The maximum atomic spin moment of crystals that contain selenium: a screening for a specified value

This search aims to identify, among 11 crystals that contain selenium, one whose maximum atomic spin moment equals 1.254 μB within 0.020 μB. The maximum atomic spin moment of each candidate is computed individually with PBE+D3(BJ) in VASP 6.6.1.

Earlier calculations provide the volume per atom for every candidate. These values are given in the following table.

| candidate | volume per atom (Å³) |
|---|---|
| Hf3V2Se10 (P-3m1) | 22.05 |
| VSbTe2Se2 (P2/m) | 25.40 |
| NiPSeS2 (C2) | 18.60 |
| Hf2VTe3Se3 (P3m1) | 24.81 |
| VWSe4 (P-6m2) | 19.57 |
| V2TeSe3 (Pmn2_1) | 20.41 |
| Fe4Te3Se (Amm2) | 19.68 |
| V3WTeSe7 (P3m1) | 19.97 |
| HfVSe3S (Pm) | 20.81 |
| VW3Te2Se6 (P3m1) | 20.76 |
| VW3Se3S5 (P3m1) | 18.08 |

Among crystals that contain selenium, earlier results indicate that a larger volume per atom mostly goes with a larger maximum atomic spin moment. The search uses this as a guide.

1. The search starts with HfVSe3S, for which the calculation gives 1.181 μB.
2. As the value is too low, a candidate with a larger volume per atom is selected, namely Hf3V2Se10, with 22.05 Å³. Its result is 1.273 μB.

This satisfies the tolerance, so the crystal is the one sought. The search required two runs in total.